Using GPAW and PBEsol, we look for the share of Sb replaced by Bi at which the calculated mean nearest-neighbour distance of Li3Sb (Fm-3m) equals 2.86 Å, allowing a deviation of 0.01 Å. For this task, the runs have been set up at 0, 33.3, 66.7 and 100 % and at no other settings.

A first run at 33.3 % gives a value of 2.83 Å. The value lies below the target. Since one run does not show the direction, we try 66.7 % next, which gives 2.84 Å. The last step went in the right direction but not far enough, so we go on to 100 %, which gives 2.89 Å. At this point the search stops without success: the settings 66.7 % and 100 % are adjacent, their results bracket the target of 2.86 Å, and both lie outside the tolerance. The nearest result belongs to 66.7 % and is 2.84 Å. A straight line through the two points crosses the target near 80 %.